Finding the biaxial strain in the (0001) plane that gives Al2O3 (R-3c) a chosen birefringence

Calculations with PBE in VASP are used to find the biaxial strain in the (0001) plane at which Al2O3 (R-3c) has a birefringence of -0.0185, to within 0.0020. The choice is limited to -2, -1, 0, +1 and +2 %, because runs were possible only at these settings.

At -2 %, the first calculation gives 0.0084. With the first run at the limit of the range and its value too high, only the settings on the far side were left to try. -1 % came next and gave 0.0000. A linear estimate based on the last two runs points to about +1.2 %. We therefore run at +1 %, the closest available setting, and obtain -0.0193. The result lies close enough to -0.0185 to count as a match, and the search stopped here.